We look for a crystal with a minimum direct gap of 0.885 eV, give or take 0.060 eV, among 11 crystals of space group P3m1. Each candidate is calculated in turn with HSE06@PBE in GPAW. Structural relaxation was done beforehand with PBE.

Below are the candidates together with their known mean atomic mass.

```
candidate	mean atomic mass (u)
Si4PbC5	38
Ca2CdHgS4	65
GePb2SeS2	105
Cd3Te2Se	112
HfSi5C6	33
Zn5Hg3S8	74
Ge3TeSeS	76
CsTlSnF6	63
Zn2CdS3	57
Mg5PbTe5Se	87
Zn8Te3SeS4	70
```

In crystals of space group P3m1, as earlier results show, the minimum direct gap mostly decreases as the mean atomic mass becomes higher. This served as our guide in the search. We start with Zn8Te3SeS4, which gives 1.276 eV. Too high, so we move to a higher mean atomic mass. The candidate Ge3TeSeS has 76 u and gives 0.926 eV. This is within the tolerance of the target value, so this crystal is the one we wanted and no further candidates need to be checked.